### Which of the crystals that contain aluminium has the wanted band gap?

This section looks for a crystal among 8 crystals that contain aluminium whose band gap is 0.59 eV, give or take 0.10 eV. Candidates are calculated one by one with rSCAN in GPAW 26.7.0. The crystal structures had been relaxed beforehand with PBE.

Each candidate's mean atomic mass is known in advance, as the following table shows.

| candidate | structure | mean atomic mass (u) |
|---|---|---|
| Al2GaInO6 | R3 | 33.45 |
| Al2Pt | antifluorite | 83.01 |
| Al3GaSb2AsP | Pm | 62.51 |
| Al3Ga2BP6 | P3m1 | 34.75 |
| AlBN2 | R3m | 16.45 |
| Sc3AlGa2N6 | P3m1 | 32.11 |
| AlInSbAs | Pmm2 | 84.62 |
| Al2SbP | F-43m | 51.67 |

For crystals that contain aluminium, a higher mean atomic mass has mostly gone along with a smaller band gap in earlier results. That trend guides which candidate to try. The first candidate is Al2GaInO6, with a band gap of 3.61 eV. That is too high, so we turn to a crystal with a higher mean atomic mass: Al2Pt, whose mean atomic mass is 83.01 u. It gives 0.00 eV. Since the result is below the target, the next candidate should have a lower mean atomic mass. We pick Al2SbP (51.67 u), which gives 0.65 eV. This crystal fits the target of 0.59 eV, which ends the search.